This section searches 12 point defects in crystals that contain oxygen for a change in volume per atom of 2.0 %, with a tolerance of 0.2 %. The change in volume per atom is calculated for each candidate in turn, with r2SCAN in the unnamed code. Earlier calculations provide the distance to the site's neighbours for all candidates, shown in the table.

```
candidate    crystal structure                      defect  mean distance to neighbours (Å)
AlAgO2                    R-3m  Zn-doped, cell of 28 atoms                           2.0622
Ba5Ta4O15                P-3m1  Br-doped, cell of 24 atoms                           2.5638
AuPO4                     C2/c  Ge-doped, cell of 36 atoms                           1.7938
Mg2GeO4                 spinel   S-doped, cell of 56 atoms                           2.0942
Ba4LaRu3O12               C2/m  Mn-doped, cell of 40 atoms                           1.9297
NbGaO4                    P2/c  Ta-doped, cell of 48 atoms                           1.9967
HfSnO4                    Pmma                     12.5% N                           2.0294
SrSc2O4                   Cmcm  Bi-doped, cell of 42 atoms                           2.3390
BaMg2P2O8                  R-3                      25% As                           1.6889
ZnGeO3                     R3c  Si-doped, cell of 40 atoms                           1.8274
ZrSiO4                I4_1/amd   H-doped, cell of 36 atoms                           1.4766
MgZn6CdO8                   Cm   F-doped, cell of 32 atoms                           2.2171
```

For point defects in crystals that contain oxygen, earlier results suggest that the change in volume per atom is mostly larger where the distance to the site's neighbours is larger. The choice of candidates follows this trend.

First, HfSnO4 with 12.5% N is calculated. Its change in volume per atom is −0.7 %.

That is too low, so a crystal with a larger distance to the site's neighbours comes next: Bi-doped SrSc2O4, whose distance to the site's neighbours is 2.3390 Å. It gives 2.6 %.

By a linear estimate from the last two results, the target lies near a distance to the site's neighbours of 2.2827 Å. The closest remaining candidate is F-doped MgZn6CdO8 (2.2171 Å), which gives 2.0 %.

This is the crystal the search was looking for, found after three runs.